Searching crystals that contain aluminium for a target effective hole mass

This memo tracks a search through 13 crystals that contain aluminium for an effective hole mass of 0.26 mₑ, within 0.05 mₑ. Each candidate is run separately with rSCAN in VASP. Structural relaxation was done separately and earlier, with PBEsol. We already have the minimum direct gap of every candidate from earlier calculations. The table sums it up.

```
candidate,structure,minimum direct gap (eV)
YScAl2O6,Fm-3m,2.1
AlGa3O6,Cm,3.4
Al3Ga4Sb7,R3m,0.7
AlB3As4,P-43m,1.0
ScAl2BiO6,P-3m1,2.9
Al3Ga4N7,R3m,2.9
Sc2AlInN4,P4/mmm,1.3
Al2InAsP2,P3m1,1.6
LuYAl2O6,Fm-3m,3.5
AlC2N,P222_1,0.9
AlGa2Sb2P,I-4m2,0.9
Sr3NbAlO7,I4mm,1.0
Al3Ga3InAs7,Cm,1.3
```

Among crystals that contain aluminium, those with a larger minimum direct gap mostly have a larger effective hole mass as well, judging by earlier results. That shapes which candidate we try.

Starting with LuYAl2O6, we get an effective hole mass of 0.75 mₑ. That is too high, so we move to a crystal with a smaller minimum direct gap: ScAl2BiO6, at 2.9 eV. It gives 1.33 mₑ. The result for ScAl2BiO6 moved away from the target, against the rule of thumb, so minimum direct gap is clearly not the whole story. We carry on. Since the value is too high, we try Al2InAsP2, which has a smaller minimum direct gap of 1.6 eV. Result: 0.26 mₑ. That matches the target of 0.26 mₑ, and the search ends with this crystal.